Of 12 crystals of three elements, which reaches an effective hole mass of 0.686 mₑ, within 0.040 mₑ? Calculations with PBE+D3(BJ) in the unnamed plane-wave code answer this, one candidate at a time. The minimum direct gap of each candidate, known from earlier calculations, is listed below.

| candidate | structure | minimum direct gap (eV) |
|---|---|---|
| ZnSnO2 | Imma | 1.71 |
| NbAsS4 | I-4 | 0.50 |
| SiGeP2 | Cm | 0.37 |
| Zn3Pb5O8 | P4mm | 0.80 |
| La4Te3S3 | R3m | 0.97 |
| Sn4Se7S | Pm | 0.57 |
| In8Se7S | Cm | 0.34 |
| Mo2TeSe3 | P3m1 | 1.11 |
| GaInSe2 | Cm | 0.47 |
| In2SeS | P-6m2 | 0.50 |
| Al2SbAs | P3m1 | 0.37 |
| HfPt3S8 | C2/m | 0.94 |

Among crystals of three elements, those with a larger minimum direct gap have mostly had a larger effective hole mass in earlier results, and the search uses this.

Starting with HfPt3S8 gives an effective hole mass of 0.961 mₑ.

The value lies above the target, so Zn3Pb5O8 is chosen for its smaller minimum direct gap, 0.80 eV. It yields 0.743 mₑ.

Too high. Next is a crystal with a smaller minimum direct gap: NbAsS4, at 0.50 eV. It gives 0.492 mₑ.

The last two results, joined by a straight line, suggest a minimum direct gap of about 0.73 eV. The nearest candidate still available is Sn4Se7S at 0.57 eV. It gives 0.664 mₑ.

This meets the target within the tolerance, so the search ends here with this crystal.